Using MACE-MPA-0 in MACE, I calculate the bulk modulus of 10 crystals that contain nitrogen one by one until one comes to 271 GPa, within 4 GPa. From earlier calculations I already know the volume per atom of every candidate:

| candidate | structure | volume per atom (Å³) |
|---|---|---|
| Zr3MoN4 | P-6m2 | 11.79 |
| ZrV3N4 | Pm-3m | 9.73 |
| Zr2Hf3CN4 | Immm | 11.99 |
| LuSc2InN4 | P2/m | 12.18 |
| RuMoCN | P-6m2 | 10.00 |
| TiNb2N3 | I4/mmm | 10.48 |
| HfNbCN | P3m1 | 11.58 |
| HfTiCrN3 | Imm2 | 10.01 |
| VSb3N5 | Cm | 16.18 |
| Ti4CN3 | Pmmm | 9.64 |

I choose the candidates using a trend from earlier results: among crystals that contain nitrogen, the bulk modulus is mostly lower where the volume per atom is larger.

I begin the search with VSb3N5 and obtain 61 GPa.

This is too low, so I take a crystal with a smaller volume per atom next: HfTiCrN3, whose volume per atom is 10.01 Å³. It gives 218 GPa.

I need a higher value, so I go to a crystal with a smaller volume per atom. For ZrV3N4, with 9.73 Å³, I get 237 GPa.

The result is below the target. I therefore choose Ti4CN3, with a smaller volume per atom of 9.64 Å³, and get 271 GPa.

This is the crystal I was after, which ends the search.